We want to find the strain along [0001] under uniaxial stress at which the mean nearest-neighbour distance of AlGaInN3 (P3m1) reaches 1.987 Å, within 0.001 Å. To answer this, we run PET-MAD-S 1.6 calculations in UPET 0.3.1. For this question, results are available only for 0, +1.2, +2.4 and +3.6 %.

We start with 0 % and obtain 1.963 Å. The result is too low. Physics helps with the next choice here: stretching a crystal usually moves its atoms apart. Following this, we move to +2.4 %, which gives 1.979 Å. Fitting a straight line to the last two points, we expect the target at roughly +3.6 %. The closest available choice, +3.6 %, yields 1.987 Å. With 1.987 Å at +3.6 %, the target of 1.987 Å is met. This took three runs in all.

The following table gathers every run discussed so far, listed in the order in which they were performed.

\begin{tabular}{lr}
\hline
strain (\%) & mean nearest-neighbour distance (Å) \\
\hline
0 & 1.963 \\
2.4 & 1.979 \\
3.6 & 1.987 \\
\hline
\end{tabular}